We determine at what pressure the change in volume per atom of LaAlO3 (R-3c) comes to -4.1 % within a tolerance of 0.2 %. The calculations are carried out with r2SCAN in VASP 6.6.1. Runs are available at 3, 6, 9 and 12 GPa and at no other setting.

We begin at 3 GPa, where the calculation yields -1.4 %.

With the first run placed at the outermost setting and its result above the target, every remaining candidate lies on one side. The next step is 9 GPa, and it gives -4.0 %. The target of -4.1 % is thus met within the tolerance, which concludes the search.